**Screening crystals of the CsCl type for a wanted volume per atom**

Using VASP 6.6.1 with PBE, candidates among 11 crystals of the CsCl type are calculated one by one until one has a volume per atom of 17.5 Å³, within 0.5 Å³.

Known mean atomic masses of the candidates:

```
candidate  mean atomic mass (u)
WSn                         151
VSi                          40
NbP                          62
CuPd                         85
BiO                         112
CdMo                        104
CuP                          47
TbW                         171
CsRe                        160
BiSe                        144
BiS                         121
```

Guide for the choice: in earlier results for crystals of the CsCl type, mean atomic mass and volume per atom mostly rise together. For CuP, taken first, the volume per atom is 13.8 Å³. The result is below target. Next comes CuPd, whose mean atomic mass is higher at 85 u, and it gives 13.7 Å³. The rule of thumb fails for CuPd: its result lies further off. The mean atomic mass is only a rough guide. To bring the value up, BiS is chosen (mean atomic mass 121 u, higher). Result: 23.2 Å³. A straight line through the last two results puts the target at a mean atomic mass of about 99 u. Nearest among those left is CdMo (104 u), which gives 17.8 Å³. It meets the target of 17.5 Å³. This is the crystal sought.